Band gap of AlB2N3 (Amm2) as a function of pressure

At what pressure does the band gap of AlB2N3 (Amm2) equal 4.67 eV to within 0.01 eV? This is determined by HSE06@PBE calculations in GPAW. Crystal structures were relaxed beforehand with rev-vdW-DF2. Only the settings 0, 1, 2 and 3 GPa can be computed.

At 0 GPa the calculation yields 4.48 eV. An extreme setting was used first and gave a value below the target. The search is thus confined to the settings on the opposite side, of which 2 GPa is taken next. It yields 4.66 eV. The tolerance is met, and no further runs are needed. The search took two runs.